For 12 crystals of the CsCl type, the density is computed one by one with PBE using VASP 6.6.1, until a value of 18.57 g/cm³ within 0.30 g/cm³ is found.

Known values of the mean atomic mass are given for all candidates in the following table.

| candidate | mean atomic mass (u) |
|---|---|
| CsCl | 84 |
| GaH | 35 |
| GaAs | 72 |
| HfB | 95 |
| SiBi | 119 |
| HgO | 108 |
| TiPt | 121 |
| AuW | 190 |
| ZrB | 51 |
| SrNb | 90 |
| WSi | 106 |
| TiB | 29 |

Earlier results for crystals of the CsCl type show that a higher mean atomic mass mostly goes with a higher density. This is used to guide the choice of candidates. A first calculation is made for ZrB, giving 6.10 g/cm³. As the value lies below the target, TiPt is selected, having a higher mean atomic mass of 121 u. It gives 12.55 g/cm³. By a straight line through the last two points, the target lies near a mean atomic mass of 186 u. AuW, with 190 u, comes closest and gives 18.72 g/cm³. The search is ended here, since this crystal is the one sought. It was found after three runs.